Which of 10 point defects in crystals that contain nitrogen has a change in volume per atom of 3.69 %, within 0.60 %? The change in volume per atom is calculated with WC in GPAW, one candidate at a time.

The distance to the site's neighbours of every candidate has been calculated before. These values appear in the table.

```
candidate  crystal structure                                             defect  mean distance to neighbours (Å)
KLiSnN2                P-4m2                                             25% In                            2.162
Ta2NbN3                P-62c                                              25% V                            2.111
GaN              zinc blende                         Si-doped, cell of 32 atoms                            1.791
HfTiN2                P4/mmm                                              25% P                            2.346
Zr2HfTiN4               Cmmm                                              25% C                            2.233
Ti2CN                   R-3m                                              25% O                            2.178
Ti2AlN              P6_3/mmc                                             25% Pb                            3.074
Ga3InN4                 P3m1                                            6.25% O                            2.065
NbN                  WC type  25% Sn, +0.75% biaxial strain in the (0001) plane                            2.328
TiTa3W2N6               P3m1                                            16.7% P                            2.437
```

The choice is guided by earlier results. For point defects in crystals that contain nitrogen, a larger distance to the site's neighbours mostly means a larger change in volume per atom. We start with Ta2NbN3 with 25% V, which gives -2.95 %. Too low. Next comes HfTiN2 with 25% P, whose distance to the site's neighbours is larger at 2.346 Å. Its result is 13.67 %. A straight line through the two latest results hits the target at a distance to the site's neighbours of roughly 2.205 Å. The best match left is Ti2CN with 25% O with 2.178 Å. Its value is 0.36 %. Drawing a straight line through the last two points gives a distance to the site's neighbours near 2.220 Å. Zr2HfTiN4 with 25% C, at 2.233 Å, is the nearest remaining choice. It yields 1.73 %. The result is below the target, so we pick a crystal with a larger distance to the site's neighbours. This is NbN with 25% Sn, with 2.328 Å. It yields 3.74 %. Its result meets the target of 3.69 %. This crystal is the answer.